Searching over biaxial strain in the (0001) plane for a target minimum direct gap in CaMg2Sb2 (P-3m1)

Using HSE06@PBE in GPAW, I searched for the biaxial strain in the (0001) plane that brings the minimum direct gap of CaMg2Sb2 (P-3m1) to 1.673 eV, within 0.030 eV. The structures used here had already been relaxed with PBEsol. The available settings are -1.5, -0.75, 0, +0.75 and +1.5 %. No runs are possible between or beyond these values.

The first run, at 0 %, gave 1.986 eV. The result lies above the target, but one run says nothing about the direction, so I added a run at -0.75 %. That gave 2.158 eV.

Drawing a straight line through the last two results, I expected the target near +1.36 %. The closest setting I could use was +1.5 %, which gave 1.661 eV. Since this lies within the tolerance, no further runs were needed. The search took three runs in total.